**Finding the biaxial strain in the (001) plane that gives La4N3F3 (P2/m) its target minimum direct gap**

This memo tracks a search: for La4N3F3 (P2/m), what biaxial strain in the (001) plane brings the minimum direct gap to 2.036 eV within 0.010 eV? Each run uses HSEsol in the unnamed code. All structures used here come from an earlier relaxation with PBE. Keep in mind that the calculations can only be done at -4.5, -3, -1.5 and 0 %.

Starting point: −4.5 %, which gives 1.832 eV. Too low at the very first setting, which was already at the edge of the range. So the search can only continue on one side, and −1.5 % is the next stop. It returns 1.973 eV.

From the last two runs, a linear estimate lands at about −0.2 %. The closest setting we can use is 0 %. Result: 2.036 eV. Close enough to the target of 2.036 eV, so we are done after three runs.